### Transverse strain of Pb4Te3Se (R-3m) as a function of strain along [11-20] under uniaxial stress

Task: find the strain along [11-20] under uniaxial stress that brings the transverse strain of Pb4Te3Se (R-3m) to 1.0 % (tolerance 0.1 %). Method: PBE, program: Quantum ESPRESSO. Runs can be carried out at -3, -1.5, +1.5 and +3 % and at no other setting.

First run: +1.5 %, result -0.5 %. The current result is too low. It is known that a crystal that is stretched in one direction usually shrinks across it. The search therefore moves to -1.5 %, which yields 0.5 %.

Fitting a straight line to the last two runs gives roughly -3.0 %. The closest setting is -3 %, where the value is 1.0 %. The deviation from the target 1.0 % is within the tolerance. The search ends here.